Locating the biaxial strain in its plane that yields a desired film height for WMoTe2S2 (single layer)

For WMoTe2S2 (single layer), we vary the biaxial strain in its plane until the film height matches 3.490 Å to within 0.005 Å, calculated with optB88-vdW in CP2K. Calculations are available only at 0, +1.2, +2.4 and +4.8 %.

The first run, at +1.2 %, gives 3.470 Å.

The value is too low. To learn which way to move, a second run at +2.4 % is made, giving 3.444 Å.

From a straight line through the last two runs, the target lies near +0.3 %. Running at the nearest setting, 0 %, yields 3.493 Å.

This value falls inside the tolerance, which concludes the search.

For reference, each run is listed below in order of execution.

```
strain (%),height (Å)
1.2,3.470
2.4,3.444
0,3.493
```